## How to tune the strain normal to the plane of VMn2BiO7 (Cm) through the biaxial strain in the (001) plane

Our goal is a strain normal to the plane of 0.8 % for VMn2BiO7 (Cm), within 0.1 %, and the setting we can change is the biaxial strain in the (001) plane. We find it by running PBE calculations in VASP. We cannot choose any setting we like here. The only ones we can run are -2, -1, +1 and +2 %.

We begin at +2 %. This first run gives -1.4 %. At this point the result is too low. Here a basic fact helps us: a crystal that is stretched in a plane usually gets thinner across it. Following it, we choose +1 % for the next run and obtain -0.7 %. If we draw a straight line through the last two results, it meets the target at roughly -1.1 %. We take the closest available setting, -1 %, and get 0.7 %. This is within the tolerance, so we stop. In total the search needed three runs.